**A search among crystals with the rock-salt structure that contain sulfur for a given maximum zone-centre phonon frequency without LO shift**

We calculate the maximum zone-centre phonon frequency without LO shift of 11 crystals with the rock-salt structure that contain sulfur one after the other with PBE in GPAW, until a value lies within 6.00 cm⁻¹ of 231.53 cm⁻¹.

The candidates and their bulk moduli, as obtained in earlier calculations, are as follows.

\begin{tabular}{lr}
\hline
candidate & bulk modulus (GPa) \\
\hline
LuS & 102.99 \\
MgS & 74.69 \\
ScS & 101.04 \\
CaS & 57.18 \\
YS & 93.92 \\
BaS & 41.56 \\
CdS & 72.77 \\
LaS & 80.98 \\
SrS & 48.87 \\
InS & 58.17 \\
MnS & 54.12 \\
\hline
\end{tabular}

For crystals with the rock-salt structure that contain sulfur, earlier results indicate that the maximum zone-centre phonon frequency without LO shift is mostly higher where the bulk modulus is higher. The choice of candidates follows this trend.

For InS, the first candidate, the maximum zone-centre phonon frequency without LO shift comes out at 113.18 cm⁻¹.

Below target, so the search moves to YS, with a higher bulk modulus (93.92 GPa), and obtains 281.99 cm⁻¹.

The last two results, on a straight line, place the target near a bulk modulus of 83.23 GPa. We take LaS, the closest of the rest at 80.98 GPa, and obtain 252.86 cm⁻¹.

A linear estimate from the last two results points to a bulk modulus near 71.50 GPa. The closest remaining candidate is CdS, at 72.77 GPa, with 120.37 cm⁻¹.

A straight line through the last two results puts the target at a bulk modulus of about 79.66 GPa. Of the remaining crystals, MgS comes nearest (74.69 GPa) and gives 226.00 cm⁻¹.

This value matches the target of 231.53 cm⁻¹ within the tolerance, so the search ends with this crystal.